Which of these 8 crystals of space group Pmc2_1 has a minimum direct gap of 2.961 eV, within 0.050 eV? I answered this with r2SCAN+D3(BJ)-ATM calculations in the unnamed plane-wave code, one candidate after another. Earlier calculations give the following volume per atom for the candidates:

```
candidate  volume per atom (Å³)
MgZnTe2                   30.73
MgZnS2                    20.88
H4CSN2                    10.68
ZnAlNO                    10.95
CaAlNO                    13.20
MgZnSe2                   24.21
MgZnO2                    11.71
AlCdNO                    12.65
```

For crystals of space group Pmc2_1, earlier results suggest that the minimum direct gap is mostly smaller when the volume per atom is larger. I pick the next candidate with this in mind.

The first run, on CaAlNO, gives 2.834 eV. Too low, so I move to a smaller volume per atom and pick ZnAlNO (10.95 Å³). The result is 2.928 eV. The result is close enough to 2.961 eV, which makes this the crystal I was after.